Search among crystals that contain sulfur for a wanted effective hole mass

Among 9 crystals that contain sulfur, we looked for a crystal with an effective hole mass of 1.66 mₑ, within 0.05 mₑ. Each candidate was calculated separately with PBEsol in VASP.

Before the search began, we collected the band gap of each candidate from earlier calculations, as shown in the table.

```
candidate   structure  band gap (eV)
NaCaYCu2S4      P-42m            1.2
CaAg2S2         P-3m1            0.8
Cs4SnTe3S         R3m            1.4
ZnAl4As4S         R3m            1.3
Zn3BeS4          P3m1            2.6
Zn4TeSe2S          Cm            0.8
Mg6TeSeS4        P3m1            1.1
Zn6Te4SeS          C2            1.0
ZnHgS2         Pmn2_1            0.5
```

The choice of the next candidate followed earlier results for crystals that contain sulfur, in which a larger band gap was mostly accompanied by a larger effective hole mass.

The search began with CaAg2S2. Its effective hole mass was calculated as 0.36 mₑ.

The result was below the target, and we moved to a larger band gap with Cs4SnTe3S (1.4 eV), which gave 1.69 mₑ.

This crystal met the requirement, and no further candidates were checked.